Finding the biaxial strain in the (10-10) plane at which SiO2 (P6_222) reaches a target density

Which biaxial strain in the (10-10) plane gives SiO2 (P6_222) a density of 2.437 g/cm³, within 0.007 g/cm³? Runs with PBEsol in Quantum ESPRESSO 7.5 are carried out until this is settled. Each run must use one of the following settings: -3, -1.5, 0, +1.5 and +3 %.

The first run, at +3 %, gives 2.340 g/cm³. It is known that stretching a crystal usually lowers its density. With the present value too low, the search therefore continues with +1.5 %, and the result is 2.371 g/cm³. From the last two runs, a linear estimate gives about -1.7 %. The next run is made at -1.5 %, the setting closest to it, with the result 2.440 g/cm³. This result lies within the tolerance of the target, and the search ends here.

For reference, the following table summarises every run in the sequence in which it was performed.

```
strain (%),density (g/cm³)
3,2.340
1.5,2.371
-1.5,2.440
```